**Finding the biaxial strain in the (010) plane that gives Ge2SeS (Pmn2_1) its target band gap**

We want the biaxial strain in the (010) plane at which the band gap of Ge2SeS (Pmn2_1) comes to 0.435 eV, give or take 0.020 eV, and we are finding it with LDA in PySCF 2.15.1. Before these calculations, we relaxed all structures with rev-vdW-DF2. We can carry out the calculations at -1.5, -1, -0.5 and 0 %, and at no other settings.

We started at 0 % and got 0.719 eV. A value that is too high from the very end of the range narrows things down to one side. Our next run therefore used −1 %, and it returned 0.479 eV. The value moved toward the target but fell short, so the next run is further along, at −1.5 %, giving 0.369 eV. The search ends without a match. The target of 0.435 eV falls between the results for −1.5 % and −1 %, two neighbouring settings, yet both miss the tolerance. −1 % comes closest at 0.479 eV, and interpolating linearly puts the target at roughly −1.20 %.